In this exercise we look among 11 crystals that contain germanium for one with an effective electron mass of 0.78 mₑ, within 0.03 mₑ. The effective electron mass is calculated for one candidate at a time with TASK in GPAW. Before these calculations, all structures were relaxed with a different method, HSE06.

From earlier calculations we know the band gap of each candidate, and these values are collected in the table that follows.

```
candidate	band gap (eV)
Cu2GePbSe2S2 (C2)	1.3
MgCu2GeSe2S2 (C2)	1.4
CaCu2GeSe2S2 (C2)	1.8
GeC (zinc blende)	2.2
CdCu2GeSe2S2 (C2)	0.9
GeTe (R3m)	0.8
SiGe (P-6m2)	1.0
GePb3Te4 (R3m)	1.5
GePbTe2 (Pm)	1.3
GeSe2 (I-42d)	2.6
ZrSiGeSnO8 (I-4m2)	4.7
```

The choice of candidates is guided by earlier results for crystals that contain germanium, in which a larger band gap mostly comes with a larger effective electron mass.

We begin the search with CdCu2GeSe2S2, obtaining an effective electron mass of 0.15 mₑ. Because the value is below the target, we look for a larger band gap and take GeSe2 (2.6 eV). Its result is 0.80 mₑ. The search among the crystals is complete, since this one meets the target of 0.78 mₑ.